To find the pressure at which LuYTa2O8 (P2) attains a mean nearest-neighbour distance of 1.9680 Å, within 0.0005 Å, we performed a series of PBEsol calculations with VASP. Since runs are possible only at 0, 1.5, 3 and 4.5 GPa, the answer is restricted to these values.

The first calculation, at 4.5 GPa, gives 1.9642 Å. It is known that pressure usually brings the atoms closer together. As the current result was too low, this pointed to 1.5 GPa as the next setting, and the run there gave 1.9696 Å.

From a linear estimate through the previous two runs, the target should lie at about 2.4 GPa. The closest setting that can be used is 3 GPa, and it gives 1.9669 Å. No available setting reached the target of 1.9680 Å within the tolerance. Although it lies between the results for the adjacent settings 1.5 GPa and 3 GPa, both miss it, with 3 GPa coming closest at 1.9669 Å. A straight line between the two results would reach the target at about 2.4 GPa.

The table below lists all of the runs described above in the order in which they were performed.

<table>
<tr><th>pressure (GPa)</th><th>mean nearest-neighbour distance (Å)</th></tr>
<tr><td>4.5</td><td>1.9642</td></tr>
<tr><td>1.5</td><td>1.9696</td></tr>
<tr><td>3</td><td>1.9669</td></tr>
</table>